**Finding the biaxial strain in the (0001) plane that gives Ti2PBr (P-6m2) a target density of states near the Fermi level**

Here we search for the biaxial strain in the (0001) plane that brings the density of states near the Fermi level of Ti2PBr (P-6m2) to 0.593 states/eV per atom within 0.010 states/eV per atom, using PBE in GPAW. The available settings are -1, 0, +1 and +2 %, and no others can be used for a run.

The first run, at 0 %, gives 0.626 states/eV per atom. Since the result is too high and one run gives no direction, we add a run at +1 %. It gives 0.714 states/eV per atom.

That step took us the wrong way. At -1 %, on the opposite side, the result is 0.558 states/eV per atom. The settings -1 % and 0 % are neighbours, and 0.593 states/eV per atom lies between their results. Since neither is close enough, we report 0 % as the nearest, with 0.626 states/eV per atom. A straight line between the two results would give 0.593 states/eV per atom at about -0.5 %.